**Finding the pressure that gives BaSrZrHfO6 (P2/m) a chosen lattice parameter a**

At what pressure is the lattice parameter a of BaSrZrHfO6 (P2/m) equal to 5.7682 Å, within 0.0050 Å? MACE-MPA-0+D3(BJ) calculations in MACE give the answer. The search is limited to 0, 2, 4, 6 and 8 GPa, as runs at other settings are not possible.

A run at 2 GPa yields 5.8454 Å. 4 GPa comes next, because pressure usually shortens the lattice parameters and the value so far is too high. It gives 5.8187 Å. A linear estimate from the last two runs puts the target near 7.8 GPa. The closest setting, 8 GPa, gives 5.7688 Å. That result is close enough to 5.7682 Å. The search stops after three runs.